## Finding the biaxial strain in the (001) plane at which K2S3 (Cmc2_1) reaches a target volume per atom

Calculations with PBEsol in the unnamed plane-wave code were used to determine the biaxial strain in the (001) plane at which K2S3 (Cmc2_1) attains a volume per atom of 26.089 Å³, within 0.090 Å³. Within this study, runs can be made at -3, -1.5, 0, +1.5 and +3 % and at no other setting.

The first run, at +1.5 %, gives 26.612 Å³. At this stage the result was too high. It is known that stretching a crystal usually gives it more volume, so -1.5 % was chosen next, giving 25.655 Å³.

At 0 %, the setting closest to the linear estimate of -0.1 %, the result is 26.099 Å³. The result agrees with the target of 26.089 Å³ within the tolerance, so the search stopped here.